### Matching a wanted band gap within crystals that contain aluminium

Goal: find, among 10 crystals that contain aluminium, one with a band gap of 5.7 eV (±0.2 eV). Each candidate is calculated in turn with HSE06 in the unnamed code. Relaxation was done separately, with r2SCAN. Candidates and their known mean atomic mass:

```
candidate            mean atomic mass (u)
Zr2AlRh4As (R-3m)                    87.0
Sc3Al3Ga2Pt (P-62m)                  61.1
YAl4N5 (I4/mmm)                      26.7
ScAlO3 (C2/c)                        24.0
TaAlCu (Imma)                        90.5
TiAl3Ni2 (P4/mmm)                    41.0
LaLuAl2O6 (P-3m1)                    46.4
Ba2TaAlO6 (Fm-3m)                    57.9
YSc2AlN4 (R3m)                       32.7
AlCu3 (P6_3/mmc)                     54.4
```

For crystals that contain aluminium, previous calculations show mean atomic mass and band gap mostly moving in opposite directions: a higher mean atomic mass, a smaller band gap. The choice follows from that.

1. First candidate Ba2TaAlO6, result 5.2 eV.
2. Too low. A lower mean atomic mass should help, so the next candidate is AlCu3, with a mean atomic mass of 54.4 u. It gives 0.0 eV.
3. AlCu3 breaks the rule of thumb and moves away from the target. The mean atomic mass isn't everything. As the value fell short of the target, ScAlO3, whose mean atomic mass is lower at 24.0 u, was calculated next and gave 5.8 eV.

It matches 5.7 eV, which ends the search after three runs.